Among 14 crystals that contain nitrogen, we look for a density of 4.016 g/cm³ within 0.200 g/cm³, calculating one candidate after another with r2SCAN in VASP 6.6.1. The following table gives the known mean atomic mass for all candidates.

```
candidate     structure  mean atomic mass (u)
GaIn3N4              Cc                  58.8
Al4PN3              R3m                  22.6
In6SbN5              Cm                  73.4
Ga5InN6              Cm                  45.6
Ti3V2N5            R-3m                  31.6
Y2In3N5            Immm                  59.2
Zr2TiMoN4         I-4m2                  47.8
GaAl3N4           I-42m                  25.8
AlGaPN           Pmc2_1                  35.4
TaNb3P2N2            Pm                  68.7
TiWCN              P2/m                  64.4
AlCuNF             P3m1                  30.9
Nb2RuN3           P-62m                  54.8
Zn4SiGeSn2N8         P1                  44.5
```

Among crystals that contain nitrogen, a higher mean atomic mass has mostly gone with a higher density in earlier results, and the search uses this as a guide. The first result, for Zr2TiMoN4, is 7.218 g/cm³. Since the value is above the target, we turn to Al4PN3, with a lower mean atomic mass of 22.6 u. It returns 3.029 g/cm³. A linear estimate from the last two results gives a mean atomic mass of about 28.5 u. The closest remaining candidate is AlCuNF, at 30.9 u, which yields 4.388 g/cm³. A straight line through the last two results puts the target at a mean atomic mass of about 28.6 u. Of the remaining candidates, GaAl3N4 comes nearest (25.8 u), and it gives 4.026 g/cm³. That meets the target of 4.016 g/cm³ within the tolerance. The search ends here, after four runs.